We search 11 crystals that contain selenium for a density of 7.578 g/cm³, within 0.100 g/cm³, calculating one candidate after another with LDA in VASP 6.6.1.

The mean atomic mass of each candidate is already known and listed here.

| candidate | mean atomic mass (u) |
|---|---|
| Na2CdSe2O6 (R-3m) | 37.5 |
| Al4Se3S (P3m1) | 47.1 |
| Zn7Te5SeS (Cm) | 86.2 |
| Cd5SeS4 (I4/mmm) | 76.9 |
| MgCdSeS (R3m) | 61.9 |
| ScInSe3 (P6_3/mmc) | 79.3 |
| Mg2Pb3SeS4 (Imm2) | 87.7 |
| AlGaIn2Se6 (P-6m2) | 80.0 |
| WSe2 (Pmn2_1) | 113.9 |
| InSe (rock salt) | 96.9 |
| CaMoSe2Cl (I-4m2) | 65.9 |

We can use what is known for crystals that contain selenium. In earlier results, those with a higher mean atomic mass mostly had a higher density, so that is how we pick.

For Na2CdSe2O6, the first candidate, the density is 4.447 g/cm³.

Too low. We move to a higher mean atomic mass and take AlGaIn2Se6, with 80.0 u, which gives 5.593 g/cm³.

Below the target, so a higher mean atomic mass is next: WSe2 with 113.9 u. Result: 9.396 g/cm³.

From the last two results, a straight line gives a mean atomic mass of about 97.7 u. Closest among the rest is InSe at 96.9 u, which gives 6.755 g/cm³.

Look at the interval first. The rule and the results put the wanted mean atomic mass between 96.9 u and 113.9 u. Then look at what is still untried: none of it lands in that interval. That leaves InSe as the closest result, at 6.755 g/cm³, after four runs.